I looked for the thickness of a film with (110) faces at which the minimum direct gap of Mg2ZnCdO4 (P4mm) reaches 1.745 eV, within 0.006 eV, by calculating it with PBE in VASP. Only 4.4, 6.6, 8.9 and 11.1 Å can be used as settings.

Starting at 8.9 Å, I obtain 1.645 eV. The first result lies below the target. To find out which way to go, I made a second run at 6.6 Å and obtained 1.666 eV. Since the last step did not go far enough, I moved on to 4.4 Å and obtained 1.744 eV. The value is within the tolerance, so the search was complete after three runs.